The biaxial strain in the plane normal to [001] at which Cu (fcc) reaches the wanted volume per atom

The volume per atom of Cu (fcc) should come to 11.40 Å³, within 0.01 Å³. I searched for the biaxial strain in the plane normal to [001] that does this, using r2SCAN in the unnamed plane-wave code. The calculations can only be done at -3, -2, -0.5 and 0 %, so those are the values to pick from.

I began with a run at 0 %. It came out at 11.44 Å³. The value is too high. From physics, stretching a crystal usually gives it more volume. So the next run uses −0.5 %. The result is 11.40 Å³. So −0.5 % does it, with 11.40 Å³. In total I needed two runs.